The goal is a density of 10.381 g/cm³ for MnFePd6 (Fm-3m), give or take 0.008 g/cm³. The question is what biaxial strain in the (001) plane gets there. We use CHGNet 0.3.0 calculations in the chgnet package to find out. Runs were possible at a fixed set of settings only. These were -1.5, 0, +1.5 and +3 %.

We start at 0 %. The result is 10.434 g/cm³.

The search tries +1.5 % next and gets 10.377 g/cm³. The reason for this choice is simple. The value was too high, and stretching a crystal usually lowers its density.

The value is within the tolerance. No further runs are needed.

Exactly 10.381 g/cm³ would lie near +1.39 %, if we interpolate between the runs.